# Finding the biaxial strain in the (001) plane that gives Al5CuWMo (P4/mmm) a chosen volume per atom

Our task is to find the biaxial strain in the (001) plane that brings the volume per atom of Al5CuWMo (P4/mmm) to 15.183 Å³, within 0.040 Å³. Each trial is a calculation with PW91, run in VASP. Runs can only be made at -1.6, -0.8, 0, +0.8 and +1.6 %.

The first run, at 0 %, gives 14.812 Å³. Here the result is too low. Since stretching a crystal usually gives it more volume, we can tell where to look rather than guess. The next run uses +1.6 %, and it yields 15.182 Å³. This is within the tolerance of the target, so the search ends after two runs.